### Which of the crystals that contain magnesium meets a set effective hole mass

Which of 12 crystals that contain magnesium has an effective hole mass of 0.25 mₑ, within 0.02 mₑ? To answer this, LDA calculations in FLEUR MaX-R8.1 were run for one candidate at a time. The crystal structures had been relaxed with PBEsol before these calculations.

Each candidate's band gap, as obtained in earlier calculations, is given in the following table.

| candidate | structure | band gap (eV) |
|---|---|---|
| MgZn2CdO4 | Amm2 | 0.676 |
| MgHgS2 | P-4m2 | 0.965 |
| MgPbSeS | R3m | 0.658 |
| Mg3Te2Se | P-6m2 | 0.420 |
| MgO | rock salt | 4.622 |
| NaLaMg4Sb4 | P2/m | 0.535 |
| BaMg2Sb2 | P-3m1 | 0.827 |
| Na2MgZnAs2 | P-4m2 | 0.414 |
| MgZnSe2 | P3m1 | 1.457 |
| BaMg2P2 | P-3m1 | 1.076 |
| MgPb2TeSe2 | P-3m1 | 0.346 |
| MgGeN2 | R-3m | 2.272 |

For crystals that contain magnesium, earlier results indicated that the effective hole mass was mostly larger when the band gap was larger. Candidates were picked on that basis.

The first calculation, for BaMg2P2, returned 0.33 mₑ. Above target, so the search moved to a smaller band gap: MgPbSeS (0.658 eV) gave 0.28 mₑ. A straight line through the two latest results set the target near a band gap of 0.407 eV, so Na2MgZnAs2, at 0.414 eV, was calculated next. It gave 0.13 mₑ. Since the value fell short of the target, NaLaMg4Sb4 was chosen for its larger band gap of 0.535 eV. Its result was 0.25 mₑ. This crystal met the target, so the search stopped here.